### Adjusting the biaxial strain in the (0001) plane to reach a target volume per atom in GaBSbP (P3m1)

We look for the biaxial strain in the (0001) plane at which GaBSbP (P3m1) has a volume per atom of 19.8 Å³. A result within 0.1 Å³ of this counts as a match. All runs use r2SCAN in VASP. To answer this, we work with a short list of settings: 0, +1.5, +3 and +4.5 %. No other settings can be used for the runs.

We begin at 0 %. This first run gives 19.2 Å³.

The value so far is too low. We know that stretching a crystal usually gives it more volume, so the next setting should lie on the side this points to. We try +3 %, which gives 20.3 Å³.

A linear estimate from the last two runs puts the target at about +1.6 %. The nearest setting we can use is +1.5 %, which gives 19.8 Å³.

That result lies within the tolerance, and we can stop here. The search took three runs.